## Finding the pressure at which GaIn2SeS3 (P3m1) reaches a target lattice parameter c

The lattice parameter c of GaIn2SeS3 (P3m1) is to be brought to 12.611 Å, within 0.020 Å, by choosing the pressure. The calculations use CP2K 2026.2 with PBE+D3. Calculations can be done at 0, 1.5, 3, 4.5 and 6 GPa and at no other setting.

A first calculation at 0 GPa yields 12.822 Å. It is known that pressure usually shortens the lattice parameters. With the current value too high, the search continues at 1.5 GPa, which yields 12.620 Å. This agrees with 12.611 Å to within the tolerance, and the search is complete.